**Finding the pressure at which Ga2B2AsN3 (Pmm2) reaches a given effective electron mass**

We seek the pressure at which Ga2B2AsN3 (Pmm2) has an effective electron mass of 0.521 mₑ. A deviation of 0.005 mₑ is accepted. The effective electron mass is calculated with GLLB-SC, using GPAW 26.7.0. A prior relaxation with rev-vdW-DF2 provided the crystal structures. Runs are possible at 2, 4, 6 and 8 GPa, and at no other setting.

At 6 GPa, the starting point, the value is 0.530 mₑ. The value is too high, but one run gives no direction. A further run at 2 GPa is needed. It yields 0.616 mₑ.

The result moved further from the target. The next setting, 8 GPa, lies on the other side. There the value is 0.506 mₑ. The target of 0.521 mₑ falls between the results of 6 GPa and 8 GPa, which are adjacent settings. Both miss the tolerance. We therefore report 6 GPa as the closest, with 0.530 mₑ. A linear estimate gives about 6.8 GPa for the target.